**Search among crystals of two elements for a target Young's modulus**

I looked among 11 crystals of two elements for a Young's modulus of 53.9 GPa, within 10.0 GPa. The Young's modulus was calculated for one candidate after another, with PET-OMat-S in UPET 0.3.1. The following table shows, for every candidate, the volume per atom known from earlier calculations.

| candidate | volume per atom (Å³) |
|---|---|
| Fe7Ni (Pmmm) | 11.5 |
| Sn9Pb (C2) | 29.0 |
| MgH2 (rutile) | 10.2 |
| Y4Se3 (R-3m) | 25.9 |
| NiCu3 (Cu3Au type) | 11.5 |
| MnFe7 (Cmmm) | 11.3 |
| Li2S (antifluorite) | 15.4 |
| FeNi2 (I4/mmm) | 11.0 |
| TaSi2 (Fddd) | 14.7 |
| TiN (WC type) | 9.9 |
| Ta3Mo5 (Im-3m) | 16.6 |

I relied on a trend seen in earlier results for crystals of two elements: where the volume per atom is larger, the Young's modulus mostly falls.

1. My first calculation was for TaSi2. The result is 299.4 GPa.
2. The result lies above the target, so the next candidate was Y4Se3, with a larger volume per atom of 25.9 Å³. Its result is 81.7 GPa.
3. The linear estimate from the last two results is a volume per atom of about 27.3 Å³. Among the remaining crystals, Sn9Pb with 29.0 Å³ is nearest, and its result is 34.8 GPa.

Outcome of the search: no crystal found. Judging from the results and the rule I followed, the volume per atom of the wanted crystal should lie between 25.9 Å³ and 29.0 Å³, yet no remaining candidate has a value there. Closest result: Sn9Pb, 34.8 GPa.